Which biaxial strain in the (001) plane puts the volume per atom of InTe (I4/mcm) at 30.77 Å³, within 0.09 Å³? Calculations with PBEsol in the unnamed plane-wave code settle it. Runs are only available at 0, +1, +2 and +3 %.

Starting at +2 %: 31.50 Å³. So far the result is too high. Because stretching a crystal usually gives it more volume, the setting moves to 0 %, which gives 30.59 Å³.

The target is bracketed by 0 % and +2 %. At +1 %, between them, the result is 31.04 Å³. No setting reaches 30.77 Å³ within the tolerance. 0 % and +1 % are neighbours and bracket it, but both miss. The closest is 0 % with 30.59 Å³, and a straight line between the two results crosses 30.77 Å³ at about +0.4 %.